Finding the pressure that gives GeSn2C2 (Imm2) a set density

We sought the pressure at which the density of GeSn2C2 (Imm2) reached 6.600 g/cm³ to within 0.007 g/cm³, using LDA calculations in SIESTA. Runs were possible only at 0, 0.5, 1 and 1.5 GPa.

At 1.5 GPa, the first result was 6.689 g/cm³. So far the value had been too high. As pressure raises the density, the search continued at 0.5 GPa, where the result was 6.602 g/cm³. It was within the tolerance, so the search stopped there.